Ga2CuPSe2 (I-4m2): the share of Se replaced by S that gives a chosen band gap

At which share of Se replaced by S does the band gap of Ga2CuPSe2 (I-4m2) come to 1.981 eV? The tolerance is 0.020 eV. Runs are done with DD-RSH-CAM in the unnamed plane-wave code. Geometry relaxation was done separately, using HSE06. The choice is limited to 0, 25, 50, 75 and 100 %. Runs at other settings are not possible.

At 25 %, the first calculation gives 1.624 eV.

This is too low. One run does not show which way to go, so a second run is made at 50 %. It gives 1.791 eV.

By a straight line through the last two results, the target lies near 78 %. 75 % is the closest setting available. It yields 1.808 eV.

The last step went the right way but not far enough. The next run is at 100 %. It gives 1.968 eV.

This is within the tolerance. The search ends here.